At what biaxial strain in the (0001) plane does the band gap of W4Se5S3 (P3m1) reach 0.39 eV, within 0.02 eV? Calculations with PBE+D3(BJ) in VASP answer the question. The calculations could be run only at -3, -1.5, 0, +1.5 and +3 %.

A first run at 0 % returns 0.71 eV.

That is too high. A single run does not show which way to go, so a second run follows at -1.5 %. It gives 0.74 eV.

The last step went the wrong way. So the next run is at +1.5 %, on the other side. It gives 0.66 eV.

The change went the right way without arriving. So the next run moves on to +3 %. It returns 0.40 eV.

This result is close enough to the target of 0.39 eV. The search is over after four runs.

The runs are gathered in the table that follows. Their order matches the order in which they were made.

| strain (%) | band gap (eV) |
|---|---|
| 0 | 0.71 |
| -1.5 | 0.74 |
| 1.5 | 0.66 |
| 3 | 0.40 |